To find the strain along [110] under uniaxial stress at which the density of SnO2 (rutile) comes to 6.541 g/cm³ within 0.006 g/cm³, we ran rVV10 calculations in VASP. Only the settings -0.8, 0, +0.8 and +1.6 % were available for the runs.

At -0.8 %, the first calculation gave 6.583 g/cm³. Because stretching a crystal usually lowers its density and the last result was too high, the next setting followed directly: +0.8 %. Its run gave 6.505 g/cm³.

A linear estimate from the last two runs gave about +0.06 %. At 0 %, the nearest available setting, the result was 6.544 g/cm³. This was close enough to 6.541 g/cm³, which ended the search after three runs.

The table below lists every run in the order it was carried out.

```
strain (%)  density (g/cm³)
-0.8                  6.583
0.8                   6.505
0                     6.544
```